Which biaxial strain in the (001) plane gives FeNiP2Br2 (Pm) a density of 5.862 g/cm³, within 0.010 g/cm³, is the question here, and calculations with PBEsol in VASP settle it. Only the settings -3.6, -2.4, -1.2 and 0 % enter the calculations, so the answer must come from among them.

A first run at 0 % returns 5.580 g/cm³. The search now has a value that is too low. Because stretching a crystal usually lowers its density, it turns to −1.2 %, and this run produces 5.677 g/cm³. A linear estimate places the target at about −3.5 %. Taking the nearest available setting, −3.6 %, we obtain 5.865 g/cm³. The value now falls within the tolerance, which ends the search after three runs.